### Finding the strain along [001] under uniaxial stress that sets the mean nearest-neighbour distance of Ga3AlAs4 (Amm2)

Calculations with GFN1-xTB in tblite are used to locate the strain along [001] under uniaxial stress at which the mean nearest-neighbour distance of Ga3AlAs4 (Amm2) equals 2.4512 Å to within 0.0004 Å. Runs are available only at -4.5, -3, -1.5 and 0 %.

The first run, at 0 %, gives 2.4584 Å. The current value is too high, and stretching a crystal usually moves its atoms apart. This points to -3 % as the next setting. It gives 2.4522 Å. The step helped but did not suffice. At -4.5 %, further along, the result is 2.4504 Å. The target of 2.4512 Å lies between the results for the neighbouring settings -4.5 % and -3 %, but neither is within the tolerance. The closest is -4.5 %, with 2.4504 Å. A straight line between the two results reaches the target at about -3.8 %.